Goal: a net spin moment per atom of 1.95 μB, within 0.07 μB. Candidates: 12 films that contain iron. Method: PBEsol in VASP 6.6.1, one candidate per run. Here is the density of states near the Fermi level for each candidate, taken from earlier calculations.

| candidate | crystal structure | film | DOS within 0.2 eV of the Fermi level (states/eV per atom) |
|---|---|---|---|
| Fe2Co4Ni(100) | C2/m | 14.9 Å | 1.1 |
| FeNiB2(110) | Amm2 | 5.2 Å | 0.6 |
| RbZrFeAs2(100) | I-4m2 | 6.3 Å | 0.7 |
| FeCo(010) | P2_1/m | 9.9 Å | 1.0 |
| Fe3CoNiPd(010) | Cm | 3.6 Å | 1.2 |
| Fe2Ni3Ru(110) | – | 10 Å, Ru at the surface | 1.2 |
| Fe2C(001) | Pnnm | 7.0 Å | 0.9 |
| FeB(001) | – | 7 Å, B at the surface | 0.8 |
| FeBiI(100) | Pmn2_1 | 3.7 Å | 1.0 |
| Fe5CoNi2(010) | Cmm2 | 9.6 Å | 1.1 |
| MgFeCuMo(110) | P4mm | 5.6 Å | 1.1 |
| TiZnFe2Sb2(110) | – | 8 Å, Zn at the surface | 0.9 |

Earlier results for films that contain iron show that a higher density of states near the Fermi level mostly goes with a larger net spin moment per atom. This guides the choice. First candidate: Fe2Co4Ni(100). Result: 1.77 μB. Below the target. Next candidate: Fe3CoNiPd(010), with a higher density of states near the Fermi level of 1.2 states/eV per atom. Result: 1.96 μB. This is the crystal we wanted. It took two runs.